### Selecting from crystals that contain indium a crystal with a wanted mean nearest-neighbour distance

Among 11 crystals that contain indium, we seek a mean nearest-neighbour distance of 2.65 Å, within 0.02 Å. Each trial is one LDA calculation in ABINIT. The table below lists the mean atomic mass of each candidate, known in advance.

```
candidate     structure  mean atomic mass (u)
HfInAu2         Heusler                171.81
NbInPt     half-Heusler                134.27
ScInO3              R3c                 41.55
ZnAlInSe4           I-4                 74.72
In3SbAs2          I-4m2                102.68
InAlN2           Pmn2_1                 42.45
In3P2N            I-4m2                 70.07
GaIn3As4          P-4m2                 89.23
InCuTe2           I-42d                108.39
AlInAs2            P3m1                 72.91
GaIn3N4            P3m1                 58.78
```

For crystals that contain indium, earlier results show that those with a higher mean atomic mass mostly have a larger mean nearest-neighbour distance, so the choice follows mean atomic mass. First, GaIn3As4. Its mean nearest-neighbour distance comes out as 2.55 Å. Too low, so the next pick has a higher mean atomic mass: InCuTe2, 108.39 u, giving 2.59 Å. A linear estimate places the target at about 137.13 u in mean atomic mass. Of the remaining crystals, NbInPt (134.27 u) is nearest. Result: 2.66 Å. Its value matches 2.65 Å within the tolerance, so this is the crystal looked for.